The aim here is to find which of 13 crystals that contain niobium has a density of states near the Fermi level of 0.712 states/eV per atom within 0.020 states/eV per atom, calculating the density of states near the Fermi level with r2SCAN in GPAW 26.7.0 for one candidate at a time. Earlier calculations give the mean nearest-neighbour distance of every candidate, and these values are collected in the following table.

```
candidate	structure	mean nearest-neighbour distance (Å)
Ta3NbSiC3	Immm	2.25
NbGeSnC	Pmm2	2.25
Nb3Mo3C4	P4mm	2.10
Nb3Cu	Cu3Au type	2.86
NbW	Amm2	2.76
NbN	wurtzite	1.97
Nb2AlCu	Pmmm	2.75
NbAlCo2	Heusler	2.57
TiNb2CN2	P3m1	2.18
TiNbC2	R-3m	2.20
NbAg	CsCl type	2.85
ZrNbN2	R-3m	2.24
Nb2Cd3Bi4	P-43m	2.81
```

Among crystals that contain niobium, a larger mean nearest-neighbour distance has mostly gone along with a higher density of states near the Fermi level in earlier results, which served as a guide in this search.

NbGeSnC is taken first, and its density of states near the Fermi level comes to 0.536 states/eV per atom. Being too low, the result leads to NbAlCo2, a candidate with a larger mean nearest-neighbour distance of 2.57 Å. Its calculation gives 0.212 states/eV per atom. With NbAlCo2, the value moves away from the target rather than toward it, so the mean nearest-neighbour distance cannot be the whole story. The search therefore continues. To raise the value, the search moves to a larger mean nearest-neighbour distance and takes Nb3Cu (2.86 Å), which gives 1.235 states/eV per atom. Drawing a straight line through the last two points gives a mean nearest-neighbour distance of roughly 2.71 Å for the target, and the nearest remaining candidate, Nb2AlCu (2.75 Å), yields 0.578 states/eV per atom. The two most recent results, joined by a straight line, point to a mean nearest-neighbour distance near 2.77 Å, and NbW, with 2.76 Å the closest of those left, gives 0.650 states/eV per atom. To raise the value, the search moves to a larger mean nearest-neighbour distance and takes NbAg (2.85 Å), which gives 0.718 states/eV per atom. This crystal meets the target within the tolerance and ends the search.